Search for the share of P replaced by As that yields a target shear modulus in AlGa2In2P5 (Cm)

For AlGa2In2P5 (Cm), the share of P replaced by As yielding a shear modulus of 37 GPa to within 1 GPa is sought. SevenNet-l3i5 calculations with SevenNet 0.13.0 are used for this purpose. The accessible settings were limited to 0, 40, 60, 80 and 100 %, and no intermediate values were considered.

At 60 %, a value of 32 GPa is obtained.

The result is too low. Since a single run does not indicate which direction to take, a further calculation at 80 % is made, yielding 30 GPa.

A straight line through the last two runs reaches the target at about 10 %. The nearest available setting, 0 %, gives 37 GPa.

This result is within the tolerance, so the search was concluded.